Task: find the share of O replaced by S at which the formation energy of NaO (P-62m) reaches -0.8725 eV/atom, within 0.0100 eV/atom. Each run calculates the formation energy with PBEsol in VASP. The available settings are 0, 16.7, 66.7, 83.3 and 100 %. Runs at other settings are not possible.

Run 1 at 100 %: -0.8429 eV/atom. The value from the first run, made at an end of the range, is too high. The settings left all lie on one side. The next run uses 66.7 % and yields -0.9758 eV/atom.

Next run at 83.3 %, between 66.7 % and 100 %, which bracket the target. It gives -0.8999 eV/atom. Between 83.3 % and 100 %, two neighbouring settings, the result passes -0.8725 eV/atom without either run falling within the tolerance. The best available setting is 83.3 %, with -0.8999 eV/atom, and a linear estimate puts the target at about 91 %.